The minimum direct gap of Al3Ga5Se6S2 (P3m1) as a function of biaxial strain in the (0001) plane: locating a target value

At what biaxial strain in the (0001) plane does the minimum direct gap of Al3Ga5Se6S2 (P3m1) reach 1.30 eV, to within 0.03 eV? We answer this with PBE+D3(BJ) calculations in VASP 6.6.1. Calculations are available only at -1, 0, +1 and +2 %, so the answer has to be one of these settings.

We begin at 0 % and obtain 1.05 eV.

The value is below the target. With only one point we cannot tell the direction, so we try +1 % as well, which gives 0.83 eV.

From a straight line through the two latest points, the target should lie at roughly -1.1 %. A run at -1 %, the nearest setting to this, yields 1.29 eV.

We have thus reached 1.30 eV within the tolerance, and the search finishes here.